Searching crystals of four elements for a target longitudinal speed of sound

This page records a search among 14 crystals of four elements for a longitudinal speed of sound of 3.11 km/s, with a tolerance of 0.20 km/s. Each candidate is calculated in turn with r2SCAN in the unnamed code. We already have the mean nearest-neighbour distances of all the candidates from earlier work:

```
candidate   structure  mean nearest-neighbour distance (Å)
GeSn2Te3Se         Cm                                 2.85
Sn3PbSe3S      P4/mmm                                 3.00
CaSn2PbO6      P4/mmm                                 2.18
AlIn3Sb3N        P3m1                                 2.54
MgZnSn4O10       Amm2                                 2.01
Ti2NiPtGe2      P-4m2                                 2.48
MgHfAl2O6          R3                                 1.90
K2ZnCdP2        P-6m2                                 2.80
Nb4Al2CN        P-3m1                                 2.35
TiPtRuSi2       I-4m2                                 2.45
Zr3HfAl2C2       P3m1                                 2.47
AlIn2BP4           Cm                                 2.23
AlGaPN         P222_1                                 2.07
MgHf2ZnO6          R3                                 2.03
```

The choice is guided by earlier results for crystals of four elements, in which candidates with a larger mean nearest-neighbour distance mostly have a lower longitudinal speed of sound.

A first calculation, for AlGaPN, yields a longitudinal speed of sound of 7.60 km/s. Too high, then, so we look for a larger mean nearest-neighbour distance and pick GeSn2Te3Se (2.85 Å). The result is 3.06 km/s. This is the crystal in question, found after two runs.